Finding the biaxial strain in the (001) plane at which SiO2 (P1) has the wanted minimum direct gap

Using PBEsol in Quantum ESPRESSO 7.5, we search for the biaxial strain in the (001) plane that brings the minimum direct gap of SiO2 (P1) to 5.641 eV, accepting any result within 0.004 eV. Only the settings -0.75, 0, +0.75 and +1.5 % are available for runs.

Our first calculation was done at 0 %. It gives 5.620 eV.

This is too low. A single run says nothing about which way the value moves, so we tried +1.5 % as well and got 5.558 eV.

The last two runs define a straight line that crosses the target at about -0.51 %. At -0.75 %, the closest setting we can use, the result is 5.641 eV.

That result falls inside the tolerance, and the search ends after three runs.